**The pressure at which SnTeS (P3m1) reaches a given lattice parameter a**

Question: at which pressure does the lattice parameter a of SnTeS (P3m1) reach 3.8955 Å, within 0.0050 Å? Calculations with PBE+D3(BJ) in CP2K 2026.2 answer it. The calculations can be done at 0, 2, 4 and 6 GPa and at no other setting.

At 0 GPa, the first run gives 3.9255 Å.
Because pressure usually shortens the lattice parameters and the current value is too high, the next setting to try is 4 GPa. This yields 3.8620 Å.
Draw a straight line through the last two results. It meets the target at roughly 1.9 GPa. Next run: 2 GPa, giving 3.8947 Å.
The target was 3.8955 Å. This result is within the tolerance, so the search ends.